To see where the maximum zone-centre phonon frequency without LO shift of Co3IrSi3Ge (R3) comes to 398 cm⁻¹ within 1 cm⁻¹, I varied the pressure and calculated each case with PBE in VASP. Of all the settings, only 0, 2.5, 5 and 7.5 GPa are open to me for runs.

I began with 0 GPa, which gave 391 cm⁻¹. The value from my first run was too low, and that run had used the last setting available in that direction. That left one side only, so I tried 5 GPa and got 406 cm⁻¹. Following a straight line through the last two results, I expected the target near 2.3 GPa. So I tried 2.5 GPa, the nearest setting, and got 399 cm⁻¹. This meets the target of 398 cm⁻¹ within the tolerance, and I ended the search after three runs.